The aim is a heat capacity at 300 K of 21.57 J/(K·mol of atoms) for Li2S (antifluorite), within 0.20 J/(K·mol of atoms), and the pressure needed for it is determined by calculation (PET-OMAD-S, UPET). For this question, results can be obtained at 0, 5, 10, 15 and 20 GPa only.

A first run was made at 5 GPa, giving 20.05 J/(K·mol of atoms).

As the value is too low and the direction could not yet be judged, a second run was carried out at 10 GPa. A value of 19.04 J/(K·mol of atoms) was obtained.

A straight line through the last two runs reaches the target at about −2.5 GPa. The nearest available setting, 0 GPa, was run next and gave 21.51 J/(K·mol of atoms).

The value is accepted, since it falls within the tolerance of the target. The search ends after three runs.